### Target volume per atom for Pb3SeS2 (P-3m1), varying the strain along [0001] under uniaxial stress

This search looks for the strain along [0001] under uniaxial stress that brings the volume per atom of Pb3SeS2 (P-3m1) to 28.20 Å³, within 0.01 Å³, using SevenNet-0 in SevenNet. Possible settings: -0.75, 0, +0.75 and +1.5 % only.

Run one is at -0.75 % and gives 28.03 Å³. Next run: +0.75 %, chosen because the value is too low and stretching a crystal usually gives it more volume. It gives 28.14 Å³. Following a straight line through the last two runs, about +1.57 % should hit the target. At +1.5 %, the nearest setting available, the result is 28.19 Å³. The search ends with this run, as the result lies within the tolerance.